We search 9 films that contain aluminium for a surface energy of 0.84 J/m², within 0.04 J/m². Each candidate is calculated in turn with PET-OMAD-S+D3(BJ) in UPET. The table below gives the mean nearest-neighbour distance of every candidate. These values come from earlier calculations.

| candidate | crystal structure | film | mean nearest-neighbour distance (Å) |
|---|---|---|---|
| AlGa2Sb3(100) | I-4m2 | 4.4 Å | 2.61 |
| AlGa5N6(10-10) | P31m | 4.8 Å | 1.86 |
| ScAlIn2N4(010) | Cm | 6.8 Å | 1.95 |
| Al3Ga2As3P2(11-20) | R3m | 7.9 Å | 2.37 |
| AlGa2P3(100) | I-4m2 | 3.9 Å | 2.29 |
| Al3SbAsP(010) | Cm | 6.1 Å | 2.41 |
| Al2Fe(001) | I4/mmm | 12.7 Å | 2.44 |
| Al2GaP3(11-20) | P3m1 | 3.9 Å | 2.29 |
| Al3In2As5(100) | Imm2 | 8.3 Å | 2.47 |

Among films that contain aluminium, earlier results link a larger mean nearest-neighbour distance to a lower surface energy in most cases. This guides the search.

The first candidate is Al3Ga2As3P2(11-20). Its surface energy comes out at 1.07 J/m². This lies above the target. We therefore try Al3In2As5(100), whose mean nearest-neighbour distance is larger, at 2.47 Å. Its result is 0.92 J/m². Since the result is too high, AlGa2Sb3(100) comes next. Its mean nearest-neighbour distance of 2.61 Å is larger. The calculation gives 0.72 J/m². The target was 0.84 J/m². By the data and the search rule, the wanted mean nearest-neighbour distance lies between 2.47 Å and 2.61 Å. None of the remaining candidates lies in this range. The closest was Al3In2As5(100), at 0.92 J/m². So the search found no crystal.